**Finding the pressure that gives In4AsN3 (Pmm2) a chosen lattice parameter a**

We asked at which pressure the lattice parameter a of In4AsN3 (Pmm2) reaches 3.450 Å, to within 0.010 Å, and answered this with PET-OMat-S calculations in UPET 0.3.1. Runs could be performed only at 0, 5, 10 and 20 GPa.

The first run, at 5 GPa, gives 3.612 Å. Our value is too high. We know that pressure usually shortens the lattice parameters, so the next setting to try is 10 GPa, and it yields 3.551 Å.

A straight line through the last two runs reaches the target at about 18.3 GPa. The nearest available setting is 20 GPa, which gives 3.454 Å. This is within the tolerance of the target, and the search ends here.